# Finding the pressure that gives NbFeSb (half-Heusler) a target elastic constant C12

Search for NbFeSb (half-Heusler): at what pressure is the elastic constant C12 equal to 115.3 GPa, within 2.0 GPa? Each run is a PBEsol calculation in VASP. Runs are available only at 0, 3, 6 and 12 GPa.

Run 1 at 0 GPa gives 105.3 GPa. The first run sat at an extreme setting and came out too low. That leaves settings on one side only. 6 GPa is next. It gives 125.0 GPa.

The last two runs, joined by a straight line, point to about 3.0 GPa. The closest available setting is 3 GPa, which gives 115.3 GPa. This meets the target of 115.3 GPa. No further runs.